# Finding the share of Sb replaced by As that gives Al8In2Sb5P5 (Cm) a chosen volume per atom

The volume per atom of Al8In2Sb5P5 (Cm) is to be brought to 23.44 Å³, within 0.10 Å³, by a suitable choice of share of Sb replaced by As. The calculations use MACE-MPA-0 in MACE 0.3.16. The choice is limited to 0, 20, 60, 80 and 100 %, since these are the only settings at which runs can be made.

The search starts at 100 %, with a result of 22.98 Å³.

The search began at the edge of the available settings, where the result came out too low. This leaves one direction open, and the run with 80 % gives 23.48 Å³. This meets the target of 23.44 Å³ within the tolerance, and no further runs are needed.